The transverse strain of BaZrHfPbO6 (Pmmm) should reach −0.545 % within 0.050 %. The strain along [010] under uniaxial stress is varied to find the point. Method: r2SCAN, program: the unnamed code. Calculations can be done for -2, -1, +1 and +2 % and for no other settings.

Starting point: +1 %. Result: −0.268 %.

The result is too high. From physics, a crystal that is stretched in one direction usually shrinks across it. That points to +2 % as the next setting. +2 % gives −0.527 %.

This is close enough. The search is complete after two runs.